**Searching crystals that contain beryllium for a target basal-plane thermal expansion coefficient at 300 K**

Question: which of 9 crystals that contain beryllium has a basal-plane thermal expansion coefficient at 300 K of 30.3 ×10⁻⁶/K, within 0.6 ×10⁻⁶/K? The basal-plane thermal expansion coefficient at 300 K is calculated one candidate at a time with PET-OMAD-S in UPET.

Each candidate's bulk modulus is already known from earlier calculations, as listed below.

```json
[
  {"candidate": "BeCl2", "structure": "P3_121", "bulk modulus (GPa)": 21.6},
  {"candidate": "ZnBeS2", "structure": "R3m", "bulk modulus (GPa)": 83.5},
  {"candidate": "MgZnBeTe3", "structure": "P3m1", "bulk modulus (GPa)": 45.4},
  {"candidate": "ZnBeCdTe3", "structure": "P3m1", "bulk modulus (GPa)": 47.0},
  {"candidate": "BeO", "structure": "wurtzite", "bulk modulus (GPa)": 209.4},
  {"candidate": "BePd2", "structure": "I4/mmm", "bulk modulus (GPa)": 183.5},
  {"candidate": "Zn2BeS3", "structure": "P3m1", "bulk modulus (GPa)": 81.0},
  {"candidate": "BeF2", "structure": "P3_121", "bulk modulus (GPa)": 19.1},
  {"candidate": "ZnBeTeSe", "structure": "R3m", "bulk modulus (GPa)": 59.6}
]
```

The choice of candidates follows a trend seen earlier for crystals that contain beryllium. Those with a higher bulk modulus mostly have a smaller basal-plane thermal expansion coefficient at 300 K.

Starting with BeO: 5.9 ×10⁻⁶/K.

Below target. Next is BeCl2, with a lower bulk modulus of 21.6 GPa: 30.6 ×10⁻⁶/K.

This crystal meets the target within the tolerance. The search stops here.